Biaxial strain in the (001) plane needed to reach a target mean nearest-neighbour distance for InAs (zinc blende)

Goal: find the biaxial strain in the (001) plane at which InAs (zinc blende) has a mean nearest-neighbour distance of 2.6674 Å within 0.0020 Å, using PBE+D3 calculations in CP2K. At settings other than -2, -1, 0, +1 and +2 %, no runs can be done.

First run: 0 %, giving 2.6645 Å.
So far the result is too low. Because stretching a crystal usually moves its atoms apart, the search turns to +2 %. The run there gives 2.6800 Å.
Since 0 % and +2 % bracket the target, +1 % is tried next and yields 2.6720 Å.
Closest to the target of 2.6674 Å is 0 %, at 2.6645 Å, but it still lies outside the tolerance, as does the other neighbouring setting. The two settings, 0 % and +1 %, bracket the target. A straight line between their results meets it at about +0.4 %.